Biaxial strain in the (001) plane and the band gap of WSnO5 (Pm)

The search described here concerns the biaxial strain in the (001) plane at which the band gap of WSnO5 (Pm) attains 0.249 eV, allowing a deviation of 0.005 eV. It relies on calculations with PBEsol, run in GPAW. For this purpose, computations are limited to the values -1.5, -0.75, 0, +0.75 and +1.5 %.

A first calculation is carried out at 0 % and returns 0.312 eV. The value exceeds the target, but one run gives no indication of the direction to take. A second run at -0.75 % gives 0.385 eV. According to a linear estimate from the last two runs, the target lies at about +0.65 %. The calculation is carried out at +0.75 %, the nearest available setting, and produces 0.264 eV. The last run approached the target but did not reach it. Continuing in the same direction, a calculation at +1.5 % returns 0.251 eV. With this result the target of 0.249 eV is met within the tolerance, and the search is complete.